**Search over strain along [100] under uniaxial stress for a target uniaxial stress in SrHfO3 (Imma)**

We run SIESTA with AM05 at several values of the strain along [100] under uniaxial stress until the uniaxial stress of SrHfO3 (Imma) lies within 0.200 GPa of 2.534 GPa. Runs are possible only at -1, -0.5, +0.5 and +1 %, and the search therefore stays within this set.

Starting at −1 %, we find −2.496 GPa. The current value is too low. Since more stretching needs more tensile stress, the search moves to −0.5 %, which gives −1.229 GPa. From a linear estimate through the last two points, the target lies at about +0.99 %. At the nearest setting, +1 %, we find 2.447 GPa. The value falls within the tolerance. We stop the search.